Question: at which biaxial strain in the (010) plane does the mean nearest-neighbour distance of Cu5Pd (C2/m) reach 2.586 Å, within 0.002 Å? Calculations with PBE in VASP answer it. Runs are possible only at the following settings: -0.8, 0, +0.8 and +1.6 %.

At 0 % the first run gives 2.562 Å. So far the value is too low, and stretching a crystal usually moves its atoms apart. Hence the next run uses +0.8 %. Result: 2.575 Å. The last two runs give a linear estimate of about +1.48 %. At +1.6 %, the nearest available setting, the result is 2.587 Å. This lies within the tolerance of the target, so no further run is needed. Total: three runs.